## Locating a prescribed substitution energy within palladium-doped crystals

There are 13 palladium-doped crystals to choose from. We look for one with a substitution energy of -0.574 eV, within 0.070 eV, calculating one candidate at a time with PBE in the unnamed code. The table below lists the distance to the site's neighbours of each candidate, as known from earlier calculations.

```
candidate,crystal structure,defect,mean distance to neighbours (Å)
Co3RuSi3Ge,R3,"Pd-doped, cell of 32 atoms",2.65
TaCo2,cubic Laves,"Pd-doped, cell of 24 atoms",2.47
NiPtSi2,Pmc2_1,"Pd-doped, cell of 32 atoms",2.62
Al3CuPt,P3m1,"Pd-doped, +2% biaxial strain in the (0001) plane, cell of 45 atoms",2.69
Al8CoCuRu2,P4/mmm,"Pd-doped, cell of 48 atoms",2.57
CaRh2,cubic Laves,"Pd-doped, cell of 24 atoms",2.72
Ba2NaCu2AgO4,P-1,"Pd-doped, cell of 30 atoms",1.98
CoCuSi4,R-3m,"Pd-doped, cell of 24 atoms",2.47
Cu6PtAs,Fm-3m,"Pd-doped, cell of 32 atoms",2.65
Al3NiCu,P3m1,"Pd-doped, cell of 45 atoms",2.63
AlCu3Ag3Sn,Pm,"Pd-doped, cell of 32 atoms",2.86
AgAu7,Fm-3m,"Pd-doped, cell of 32 atoms",2.91
LuCu5,F-43m,"Pd-doped, cell of 24 atoms",2.94
```

Among palladium-doped crystals, a larger distance to the site's neighbours has in earlier results mostly gone together with a lower substitution energy. The search draws on this tendency.

For Pd-doped TaCo2, the first candidate, the calculation yields 0.600 eV. This is too high, so a crystal with a larger distance to the site's neighbours comes next. It is Pd-doped AgAu7, with a distance to the site's neighbours of 2.91 Å, and it gives -0.278 eV. The value lies above the target. A larger distance to the site's neighbours is called for, and Pd-doped LuCu5, at 2.94 Å, gives -1.071 eV. The search ends without a match. On the results so far and the rule that guided the search, the wanted crystal should have a distance to the site's neighbours between 2.91 Å and 2.94 Å. None of the untried candidates lies in that range. The closest result was that of Pd-doped AgAu7, at -0.278 eV.